In this protocol the band gap of 8 crystals that contain gallium is calculated one crystal after the other with PBE in Quantum ESPRESSO until one of them reaches 1.9 eV within 0.1 eV. As a preliminary step, the crystal structures had been relaxed with PBEsol, and these structures were then used unchanged.

Already available for every candidate is the mean atomic mass, listed in the following table.

| candidate | structure | mean atomic mass (u) |
|---|---|---|
| GaIn4Sb3As2 | Cm | 104.4 |
| Al2Ga2Sb3P | P-4m2 | 73.7 |
| Ga2InN3 | I4/mmm | 49.4 |
| Ga2SbN | P3m1 | 68.8 |
| Al2GaInSe6 | P-3m1 | 71.2 |
| NbGaO4 | I-4m2 | 37.8 |
| Lu3GaN4 | Pm-3m | 81.3 |
| BaZrGa2O6 | R32 | 46.4 |

For crystals that contain gallium, earlier results indicate that a higher mean atomic mass mostly comes with a smaller band gap, so the next candidate is picked accordingly.

For Lu3GaN4, with which the search opens, the result is 0.0 eV.

To raise the value toward the target, a crystal with a lower mean atomic mass is chosen next: NbGaO4, at 37.8 u, which gives 1.9 eV.

With this value inside the tolerance, the crystal sought has been found, and the search ends after two runs.